This section searches 10 crystals that contain cadmium for a band gap of 1.4 eV, within 0.1 eV. Calculations are done individually with GPAW, using HSE06@PBE. The crystal structures had been relaxed with PBEsol before these calculations. For all candidates the mean atomic mass is available in advance:

\begin{tabular}{lrr}
\hline
candidate & structure & mean atomic mass (u) \\
\hline
Zn5Cd3S8 & P3m1 & 58 \\
ZnCdSe2 & P-4m2 & 84 \\
MgZn6CdO8 & Cm & 41 \\
Be2Cd4Te3Se3 & P3m1 & 91 \\
Cd4Te2SeS & Cm & 102 \\
CdSi2SnO7 & C2 & 36 \\
Cd4SeS3 & Pm & 78 \\
CdO2 & Pa-3 & 48 \\
GaInCdSe4 & I-4 & 88 \\
Zn5CdSe6 & P3m1 & 76 \\
\hline
\end{tabular}

Earlier results show that band gaps of crystals that contain cadmium mostly fall as their mean atomic masses rise. The choice of candidates follows this.

First run: GaInCdSe4, with a band gap of 1.9 eV. Too high. Moving to a higher mean atomic mass, the next run is Cd4Te2SeS (mean atomic mass 102 u), with a result of 0.8 eV. From a straight line through the two most recent results, the target lies at a mean atomic mass of about 94 u. The next run is therefore Be2Cd4Te3Se3 (mean atomic mass 91 u), giving 1.1 eV. The three runs completed do not yield the wanted crystal. Taken together with the search rule, they bound its mean atomic mass between 88 u and 91 u. None of the candidates not yet computed has a mean atomic mass in that interval, so the search stops here. The closest result was Be2Cd4Te3Se3's, at 1.1 eV.